**Search over strain along [100] under uniaxial stress for a prescribed volume per atom of AlGaInN3 (Cm)**

The strain along [100] under uniaxial stress is varied until the volume per atom of AlGaInN3 (Cm) equals 12.345 Å³ to within 0.010 Å³. Each run is a calculation with PET-MAD-S 1.6 in UPET. Runs can be carried out at -2.4, -1.2, 0, +1.2 and +2.4 % only.

At 0 %, the starting point, the calculation returns 12.284 Å³.

The present value is too low. As stretching a crystal usually gives it more volume, the appropriate next setting is +1.2 %. The calculation at this setting gives 12.348 Å³. As this lies within the tolerance, the search terminates here.